Finding the biaxial strain in the (110) plane that gives Cu3N (ReO3 type) a chosen density

For Cu3N (ReO3 type), a density of 6.135 g/cm³ is targeted, with a tolerance of 0.009 g/cm³. The biaxial strain in the (110) plane is varied, and each setting is calculated with r2SCAN in VASP. The calculations are available only at the following settings: -1.6, -0.8, 0, +0.8 and +1.6 %.

The search begins at 0 %, which gives 6.224 g/cm³. It is known that stretching a crystal usually lowers its density. With the current value too high, this fixes the side on which the next setting lies. The run at +0.8 % gave 6.179 g/cm³. Following a straight line through the two latest results, the target should lie near +1.58 %. The run is made at +1.6 % and yields 6.134 g/cm³. This value is within the tolerance. The search ends after three runs.